Finding a crystal with the wanted Fermi velocity among crystals that contain sulfur

To find which of 8 crystals that contain sulfur had a Fermi velocity of 8.709 ×10⁵ m/s (tolerance 0.100 ×10⁵ m/s), I calculated the Fermi velocity candidate by candidate using the unnamed code with r2SCAN+D3(BJ)-ATM.

For each candidate, the mean nearest-neighbour distance from earlier calculations is shown in the table.

| candidate | structure | mean nearest-neighbour distance (Å) |
|---|---|---|
| V2SeS | P-6m2 | 2.404 |
| GaS | NiAs type | 2.616 |
| NbS | NiAs type | 2.516 |
| Ta2SeS | P-6m2 | 2.524 |
| Nb2SeS | P-6m2 | 2.539 |
| NaMoSO | R3m | 2.273 |
| GaS | zinc blende | 2.512 |
| Ti2SeS | P-6m2 | 2.501 |

For crystals that contain sulfur, a larger mean nearest-neighbour distance had mostly gone with a higher Fermi velocity in earlier results. I chose candidates with that in mind. My first pick was GaS (zinc blende), with a result of 3.858 ×10⁵ m/s. That was too low, so I took a crystal with a larger mean nearest-neighbour distance next: GaS (NiAs type), with a mean nearest-neighbour distance of 2.616 Å. It gave 8.722 ×10⁵ m/s. With this crystal inside the tolerance, the search was complete after two runs.